At which pressure does the mean nearest-neighbour distance of Ti3VSi4 (Pm) reach 2.44 Å, within 0.01 Å? Calculations with PET-OMat-S in UPET 0.3.1 are used to answer this question. Calculations are available only at the following settings: 0, 5, 10, 15 and 20 GPa.

At 0 GPa, the starting point, the calculation returns 2.47 Å.

It is well established that pressure usually brings the atoms closer together. As the current result was too high, the setting 5 GPa was the sensible next choice, and it returned 2.44 Å. The value is acceptably close to 2.44 Å, and no further runs are required.